# Screening crystals of two elements by minimum direct gap

Which of 14 crystals of two elements has a minimum direct gap of 2.648 eV, within 0.200 eV? The minimum direct gap is calculated with HSE06 in the unnamed code, one candidate at a time. The geometries come from a prior relaxation with PBE.

The following table gives the known mean atomic mass of every candidate.

\begin{tabular}{lr}
\hline
candidate & mean atomic mass (u) \\
\hline
InAs (wurtzite) & 94.87 \\
Rb2P3 (Fmmm) & 52.77 \\
AlN (wurtzite) & 20.49 \\
TiO2 (C2/m) & 26.62 \\
HgSe (P3\_221) & 139.78 \\
BAs (zinc blende) & 42.87 \\
CuBr (wurtzite) & 71.72 \\
CdO (P6\_3mc) & 64.20 \\
ZrO2 (P4\_2/nmc) & 41.07 \\
TiO2 (P2\_1/c) & 26.62 \\
RuSi (P2\_13) & 64.58 \\
ZrO2 (Pca2\_1) & 41.07 \\
Ge3N4 (Fd-3m) & 39.13 \\
Sc2O3 (R-3c) & 27.58 \\
\hline
\end{tabular}

Among crystals of two elements, a higher mean atomic mass has mostly gone with a smaller minimum direct gap in earlier results, and the search uses this as a guide.

1. The first candidate is InAs, with a minimum direct gap of 0.177 eV.
2. That is too low, so a crystal with a lower mean atomic mass comes next: Rb2P3, with a mean atomic mass of 52.77 u. It gives 1.376 eV.
3. Since the value is below the target, the next candidate has a lower mean atomic mass: Sc2O3 at 27.58 u, giving 6.108 eV.
4. A straight line through the last two results puts the target at a mean atomic mass of about 46.00 u. Of the remaining crystals, BAs comes nearest (42.87 u) and gives 4.099 eV.

Based on the results so far and the search rule, the wanted crystal should have a mean atomic mass between 42.87 u and 52.77 u. None of the untried candidates lies in this range. The closest result was that of Rb2P3, at 1.376 eV.